Adjusting biaxial strain in the (0001) plane to obtain a given mean nearest-neighbour distance for Cu5Au3Sb8 (P-3m1)

At which biaxial strain in the (0001) plane does the mean nearest-neighbour distance of Cu5Au3Sb8 (P-3m1) reach 2.6793 Å, within 0.0004 Å? Calculations with r2SCAN in VASP are used to answer this. Calculations are available at -2, -1, 0, +1 and +2 % and at no other settings.

We begin at 0 %, where the calculation yields 2.6816 Å. Because one result cannot indicate the direction, and this one lies above the target, a second point at +2 % is calculated. It comes out at 2.6785 Å. With the target between the values at 0 % and +2 %, the next setting is +1 %, lying between these two. The result is 2.6794 Å. Since this falls within the tolerance, the search is complete. An interpolation between the runs places the exact value of 2.6793 Å at about +1.11 %.